Among 10 crystals that contain indium, I looked for a formation energy of -0.857 eV/atom to within 0.050 eV/atom, calculating one candidate at a time with PBEsol in VASP.

For each candidate, the volume per atom is known from earlier calculations. Here are the values.

| candidate | structure | volume per atom (Å³) |
|---|---|---|
| AlIn3As4 | Pm | 26.777 |
| GaIn5Sb6 | Cm | 33.613 |
| AlGaIn10N12 | I-42m | 14.655 |
| AlIn3Ni2 | Cmmm | 18.146 |
| InCu2Ag | P4/mmm | 15.011 |
| In5SbP2N2 | R3m | 22.628 |
| GdInCuO4 | I4mm | 12.022 |
| Sc2Al3InN6 | P31m | 12.489 |
| InAgAu2 | F-43m | 17.880 |
| AlGa3In4Sb8 | I-4m2 | 31.620 |

To pick the next candidate, I leaned on a pattern seen in earlier results for crystals that contain indium: where the volume per atom is larger, the formation energy is mostly higher as well. First up is AlGaIn10N12, with a formation energy of -0.163 eV/atom. That is too high, so next comes a crystal with a smaller volume per atom: GdInCuO4, with 12.022 Å³. It gives -1.922 eV/atom. Drawing a straight line through the last two results, I expect the target near a volume per atom of 13.616 Å³. The closest candidate left is Sc2Al3InN6, at 12.489 Å³, which gives -1.252 eV/atom. After three runs, the search ends without a match. Going by the results so far and the rule I used to steer the search, the crystal I was after should have a volume per atom between 12.489 Å³ and 14.655 Å³. Yet none of the candidates I had not tried falls in that range. The closest I came was Sc2Al3InN6, at -1.252 eV/atom.